At what pressure does the lattice parameter c of Si (P6_3/mmc) come to 6.21 Å within 0.01 Å? I determined this with PBE calculations in VASP. The available runs cover 0, 2, 4 and 8 GPa and nothing in between.

My first calculation is at 4 GPa. It gives 6.28 Å. At this point the value was too high, and it is known that pressure usually shortens the lattice parameters. Following that, I tried 8 GPa, which gave 6.21 Å. This lies close enough to the target of 6.21 Å, and I stopped after two runs.